**SiGe (zinc blende): setting the lattice parameter a with the pressure**

The question here is at which pressure the lattice parameter a of SiGe (zinc blende) reaches 5.417 Å, within 0.004 Å. We answer it with LDA calculations in Quantum ESPRESSO. The available settings are limited to 0, 1, 2, 3 and 4 GPa.

At 0 GPa, the first calculation yields 5.496 Å.

Our current value is too high, and pressure usually shortens the lattice parameters. The search therefore moves to 1 GPa, which gives 5.475 Å.

From a straight line through the previous two runs, the estimate is about 3.8 GPa. The next run is at 4 GPa, as near to it as we can get, giving 5.418 Å.

The result is close enough to the target, so we are done after three runs.